Among 15 crystals that contain nickel, the aim is to find one with a density of states near the Fermi level of 0.783 states/eV per atom, within 0.050 states/eV per atom. The density of states near the Fermi level is calculated with LDA (VWN) in FLEUR, one candidate at a time. The crystal structures were relaxed beforehand with PBE.

The mean atomic mass of each candidate needs no new calculation. It is given in the table below.

```
candidate,structure,mean atomic mass (u)
Al4Ni3Pt,R3,59.89
FeNiPtRe,Pmmm,123.96
Ni3Cu3Sn2,R-3m,75.52
Al2NiRh,P4/mmm,53.89
MnNi2Ge,Heusler,61.24
NiPdSi2,P2_1/m,55.32
FeNi2Pt,P2/m,92.08
NiPt,P4/mmm,126.89
CoNiCu2,Cmmm,61.18
MnFeNiPt,Pmmm,91.14
MnFeNi2,Pmmm,57.04
Ni2Pt,I4/mmm,104.16
CoNiSiGe,Pm,54.59
Ni3Sb,Pmmn,74.46
FeNi3Pd3Pt,P-4m2,93.28
```

Earlier results for crystals that contain nickel show that a higher mean atomic mass mostly goes with a higher density of states near the Fermi level. This trend guides the choice of candidates.

MnNi2Ge is calculated first. The result is 0.707 states/eV per atom. The value falls short of the target, so the search moves to a higher mean atomic mass. The next candidate, Ni3Sb, has 74.46 u. It yields 0.780 states/eV per atom. This crystal is therefore the one sought, and the search ends.